Which of 9 crystals that contain magnesium has a bulk modulus of 89.21 GPa, within 3.00 GPa? To answer this, the bulk modulus is calculated candidate by candidate at the revPBE+D3 level using SIESTA. Previously computed values of the mean nearest-neighbour distance are collected for all candidates in the following table.

| candidate | mean nearest-neighbour distance (Å) |
|---|---|
| MgSiAs2 (I-42d) | 2.4337 |
| MgCd2Te2Se (P3m1) | 2.7019 |
| MgHg2Te2Se (P3m1) | 2.7050 |
| MgZn2Te2Se (P3m1) | 2.6143 |
| MgSiN2 (I-42d) | 1.8488 |
| MgF2 (Pbcn) | 2.0011 |
| MgI2 (R-3m) | 2.9502 |
| MgBr2 (R-3m) | 2.7039 |
| MgCl2 (R-3m) | 2.5373 |

For crystals that contain magnesium, earlier data suggest that the bulk modulus is mostly lower where the mean nearest-neighbour distance is larger, which is used to direct the search.

For the first candidate, MgSiAs2, the calculated bulk modulus is 63.04 GPa. As this falls short of the target, a crystal with a smaller mean nearest-neighbour distance is chosen next: MgF2, with 2.0011 Å, which gives 88.06 GPa. The target is reproduced within the tolerance, and this crystal is accordingly selected.